This entry records a search among 13 films with (001) faces for an ionisation energy of 5.094 eV, within 0.100 eV. I run PBE in the unnamed plane-wave code for one candidate at a time.

Earlier calculations give the following band gap for the candidates:

```
candidate      crystal structure                     film  band gap (eV)
MgO(001)               rock salt                    4.3 Å           3.30
Zr3HfO8(001)                Immm                    6.9 Å           3.75
PdTe2(001)                  Pa-3                    6.7 Å           0.19
YSc2N3(001)                 Cmcm                    9.3 Å           0.31
HfTiO4(001)                 P2/c                    7.7 Å           2.38
MgTe(001)              rock salt                   11.9 Å           0.77
CaBr2(001)                     –  11 Å, Ca at the surface           4.20
Sc3In2N5(001)                  –  11 Å, In at the surface           0.28
TaInO4(001)                 P2/c                    5.2 Å           2.65
RbCl(001)              rock salt                   16.7 Å           4.70
PbSeO3(001)               P2_1/m                   12.8 Å           3.31
ZnSnO3(001)                 C2/m                    7.6 Å           1.70
FeSiO3(001)                 C2/c                    9.9 Å           0.23
```

The choice is guided by earlier results for films with (001) faces, where a larger band gap has mostly come with a higher ionisation energy. The first candidate is TaInO4(001), and its ionisation energy comes out as 6.927 eV. Too high, so I move to a smaller band gap and pick Sc3In2N5(001) (0.28 eV). The result is 3.956 eV. Drawing a straight line through the two most recent results, the target corresponds to a band gap of roughly 1.19 eV. Of the candidates left, MgTe(001) (0.77 eV) is nearest, and its result is 5.051 eV. I stopped here, since this crystal fits the target of 5.094 eV.